For GaAlP2 (P-4m2), I searched for the biaxial strain in the (001) plane that gives a minimum direct gap of 2.179 eV within 0.010 eV, using calculations with G0W0@PBE in ABINIT. The crystal structures used here had already been relaxed with PBE. The settings available to me were -1, 0, +1 and +2 %, and no others.

The first calculation was at -1 %, and the result was 2.416 eV.

Since I had started at one end of the range and the result was too high, I could only move in one direction. I chose +1 % next, and it gave 2.293 eV.

A linear estimate from the last two runs put the target at about +2.9 %. I could not use that value exactly, so I ran +2 % instead and obtained 2.184 eV.

That is close enough to the target of 2.179 eV, and the search ended after three runs.